We sought the crystal among 11 films that contain oxygen whose ionisation energy is 6.155 eV, within 0.090 eV. The ionisation energy was calculated for one candidate at a time with rSCAN in GPAW 26.7.0. All structures were first relaxed with PBEsol, a method other than the one used here.

For each candidate, the band gap has been calculated previously. The values are collected below.

| candidate | crystal structure | film | band gap (eV) |
|---|---|---|---|
| TiO2(100) | P4_2/mnm | 6.9 Å | 2.5 |
| GaInCu2O4(10-10) | P-3m1 | 8.2 Å | 0.6 |
| Al2O3(100) | C2/m | 11.5 Å | 5.1 |
| Lu2O3(0001) | P-3m1 | 5.7 Å | 4.0 |
| Ga2O3(0001) | R-3c | 4.5 Å | 3.0 |
| Sc2GaInO6(10-10) | P-3m1 | 5.8 Å | 1.8 |
| HfO2(100) | P4_2/nmc | 10.7 Å | 4.3 |
| AlGaO3(100) | C2/m | 11.8 Å | 4.0 |
| LiAlO2(001) | P4_12_12 | 9.4 Å | 4.5 |
| ZnO(001) | rock salt | 4.3 Å | 1.3 |
| GaInO3(0001) | R-3 | 18.8 Å | 2.3 |

Earlier results for films that contain oxygen show that those with a larger band gap mostly have a higher ionisation energy. This trend guides the choice of candidates.

The first candidate was Lu2O3(0001), with an ionisation energy of 6.788 eV. Since the value was above the target, we chose a crystal with a smaller band gap. The choice was Ga2O3(0001), at 3.0 eV, which gave 6.561 eV. The last two results define a straight line that reaches the target at a band gap of about 1.2 eV. The nearest remaining candidate, ZnO(001) with 1.3 eV, gave 5.431 eV. To raise the result, the next candidate needed a larger band gap. TiO2(100), with 2.5 eV, gave 8.257 eV. A linear estimate from the last two results places the target near a band gap of 1.6 eV. The closest remaining candidate is Sc2GaInO6(10-10) (1.8 eV), which gave 6.212 eV. It is therefore the crystal that was looked for. The search required five runs.